Sought: the pressure that gives Zn4AgPd3 (R-3m) a lattice parameter a of 5.62 Å ± 0.01 Å. Method: PBEsol. Program: Quantum ESPRESSO. Calculations are available only at 0, 2, 4 and 6 GPa.

The search begins at 0 GPa with a result of 5.68 Å.

The result is too high. The next setting, 2 GPa, was taken on the side indicated by the fact that pressure usually shortens the lattice parameters. It gave 5.65 Å.

A straight line through the last two results puts the target near 4.0 GPa. At 4 GPa, the nearest setting available, the value is 5.62 Å.

This satisfies the tolerance for the target value 5.62 Å, and the search ends after three runs.